**Steering the volume per atom of GaN (wurtzite) with the biaxial strain in the (0001) plane**

At what biaxial strain in the (0001) plane does the volume per atom of GaN (wurtzite) reach 11.37 Å³, within 0.02 Å³? Calculations with Stillinger-Weber in LAMMPS answer the question. Runs were possible at a fixed set of values, namely -2.25, -1.5, -0.75 and 0 %.

The search begins at −2.25 %, which gives 11.14 Å³. A known effect guides the next step: stretching a crystal usually gives it more volume. The value so far is too low. So the search moves to −1.5 %. That run gives 11.25 Å³. Following a straight line through the last two points leads to about −0.68 %. The nearest setting on offer is −0.75 %, and it yields 11.37 Å³. That counts as a match for 11.37 Å³. The search stops after three runs.